We look for the strain along [110] under uniaxial stress at which Ge (diamond) has a mean nearest-neighbour distance of 2.4543 Å, within 0.0005 Å, using PBEsol in GPAW 26.7.0. Keep in mind that runs can be done only at -1, -0.5, 0, +0.5 and +1 %.

At −0.5 %, the first result is 2.4587 Å.

The current result is too high. We know that stretching a crystal usually moves its atoms apart, so we move to −1 %, and the value there is 2.4545 Å. This result is close enough to 2.4543 Å, so we stop here.